We looked for a crystal with a maximum atomic spin moment of 0.74 μB, within 0.07 μB, among 10 films that contain platinum. Each candidate was calculated in turn with PBE in SIESTA. The calculations started from structures that had already been relaxed with PBEsol.

Previous calculations supplied the density of states near the Fermi level of all candidates, which are set out in the following table.

| candidate | crystal structure | film | DOS within 0.2 eV of the Fermi level (states/eV per atom) |
|---|---|---|---|
| Fe3Pt3Ge2(111) | – | 8 Å, Pt at the surface | 0.641 |
| CrPtTe4(10-10) | P-3m1 | 13.7 Å | 0.484 |
| Co2Ni2Pt(11-20) | R3m | 7.7 Å | 1.310 |
| MnPt3(111) | – | 9 Å, Mn at the surface | 0.928 |
| CoNiPdPt(110) | P4mm | 5.6 Å | 1.467 |
| CoNiPt(100) | P4/nmm | 5.3 Å | 1.400 |
| FeNi2Pd2Pt(100) | C2 | 6.5 Å | 1.137 |
| Ni6PdPt(110) | – | 8 Å, Pt at the surface | 1.704 |
| Fe2CoPt(110) | Pmmm | 8.5 Å | 0.847 |
| V2Ni3Pt3Si3Ge(110) | – | 7 Å, V at the surface | 0.821 |

Previous results had indicated that, among films that contain platinum, a higher density of states near the Fermi level usually meant a smaller maximum atomic spin moment, and candidates were chosen with this in view. Starting with Fe2CoPt(110), the calculation gave 3.04 μB. The result exceeded the target, and a candidate with a higher density of states near the Fermi level was chosen, Ni6PdPt(110) at 1.704 states/eV per atom. This gave 0.77 μB. With this, the crystal in question had been found, and the search concluded.